# Finding the share of C replaced by Ge at which SnC (zinc blende) reaches a target volume per atom

The question is at which share of C replaced by Ge the volume per atom of SnC (zinc blende) reaches 21.9 Å³, within 0.6 Å³. This can be answered with calculations using r2SCAN in VASP. The set of settings is fixed at 0, 25, 50, 75 and 100 %, and runs outside that set are not possible.

The first run, at 25 %, gives 18.9 Å³.

This is too low. One run does not show which direction to move in, so the second run is at 75 %, giving 25.2 Å³.

Fitting a straight line to the last two runs gives roughly 49 %. Taking the nearest available setting, 50 %, the result is 21.9 Å³.

That falls within the tolerance around the target, which ends the search.

Below is a summary of the runs discussed so far, listed in the order they were done.

<table>
<tr><th>share replaced (%)</th><th>volume per atom (Å³)</th></tr>
<tr><td>25</td><td>18.9</td></tr>
<tr><td>75</td><td>25.2</td></tr>
<tr><td>50</td><td>21.9</td></tr>
</table>